Finding the strain along [0001] under uniaxial stress that gives MgCdSn2O6 (R3) a chosen minimum direct gap

This search looks for the strain along [0001] under uniaxial stress that gives MgCdSn2O6 (R3) a minimum direct gap of 1.816 eV. The tolerance is 0.005 eV. Each run uses PBE in CP2K. Relaxation of the structures was done first, with r2SCAN. The search is limited to 0, +1.5, +3 and +4.5 %. Runs cannot be made at any other setting.

The search starts at 0 %. The result is 1.864 eV. Run one sat at the edge of the available settings. It came out too high. The remaining candidates all lie on one side. Next is +1.5 %. Its value is 1.844 eV. The last two runs define a straight line. It meets the target near +3.6 %. The run is made at +3 %, the nearest setting, and gives 1.813 eV. This is within the tolerance. The search ends.